# Setting the minimum direct gap of NbBiO4 (Cmmm) by pressure

Calculations with PBE in SIESTA 5.4.2 are used to locate the pressure at which the minimum direct gap of NbBiO4 (Cmmm) equals 1.20 eV to within 0.02 eV. Before the property calculations, each structure was relaxed with PBEsol. Runs are available only at 0, 4, 8, 12 and 16 GPa.

At 4 GPa, the starting point, the result is 1.29 eV. The value exceeds the target. With a single point the direction is unknown, so the next run is at 12 GPa, giving 1.12 eV. A straight line through the last two runs reaches the target at about 8.2 GPa. The nearest available setting, 8 GPa, gives 1.20 eV. The value falls inside the tolerance, and the search ends here.

The complete set of runs, in the order they were made, appears in the table below.

| pressure (GPa) | minimum direct gap (eV) |
|---|---|
| 4 | 1.29 |
| 12 | 1.12 |
| 8 | 1.20 |